Target: a lattice parameter a of 3.1884 Å for TiAu (CsCl type), within 0.0020 Å. Setting varied: pressure. Method: PBEsol in VASP. Values are available at 0, 2.5, 5 and 7.5 GPa. Other settings have no entries.

First run: at 0 GPa, 3.2218 Å. The value so far is too high. Since pressure usually shortens the lattice parameters, the next run uses 2.5 GPa. It gives 3.2042 Å. Drawing a straight line through the last two results puts the target near 4.7 GPa. The closest setting we can use is 5 GPa. The result is 3.1875 Å. This matches the target of 3.1884 Å within the tolerance. The search stops after three runs.

The table below lists all runs described above, in the order they were made.

```
pressure (GPa),a (Å)
0,3.2218
2.5,3.2042
5,3.1875
```